The question is at which strain along [0001] under uniaxial stress the volume per atom of Al5Cu (P-3m1) reaches 15.47 Å³, within 0.01 Å³. This can be answered with calculations using MACE-MPA-0 in MACE. Of all the settings one might want, only -4.5, -3, -1.5 and 0 % can actually be computed.

I started at 0 %, which gives 15.55 Å³.

Here it helps to recall that stretching a crystal usually gives it more volume. The value is currently too high, so the next run uses -1.5 % and gives 15.47 Å³. This result is close enough to 15.47 Å³, and the search ends after two runs.